## Which of the crystals that contain selenium has the wanted Young's modulus

The target is a Young's modulus of 51.32 GPa, within 4.00 GPa. The candidates are 8 crystals that contain selenium. They are calculated one after the other with PET-OMAD-S in UPET 0.3.1. For each candidate, the volume per atom is known from earlier calculations. The table shows these values.

```
candidate      structure  volume per atom (Å³)
GeSnSe2           P4/mmm                 23.93
MgZnSe2               Cm                 24.23
Sc4SeS3            Pm-3m                 17.70
Mg4SeO3            Pm-3m                 12.58
Cd3Hg3Te2SeS3       P31m                 28.58
ZnGaInSe4            I-4                 24.82
Hg6Sn2TeSe7           Pm                 24.18
NiAsSe             P2_13                 16.13
```

Earlier results for crystals that contain selenium show that a larger volume per atom mostly goes with a lower Young's modulus. This guides the choice among these candidates.

We start with GeSnSe2, which gives 70.80 GPa. This is too high. The next candidate should have a larger volume per atom. ZnGaInSe4, at 24.82 Å³, gives 54.41 GPa. Its result meets the target of 51.32 GPa. This crystal is the answer.